Using PySCF 2.15.1 with LDA, runs at several values of the number of layers are made until the band gap of WS2 (P6_3/mmc) is within 0.1 eV of 2.0 eV. The structures used here come from an earlier relaxation with PBE+D3(BJ). Runs are available only at the following settings: 1, 2, 3 and 4 layers.

Starting at 2 layers, the calculation gives 1.4 eV. The value is below the target, and a single run cannot tell the direction. A second run at 4 layers gives 1.0 eV.

The step went in the wrong direction, so the search turns around to 1 layer, which gives 2.0 eV. That is within the tolerance of the target, so the search ends after three runs in total.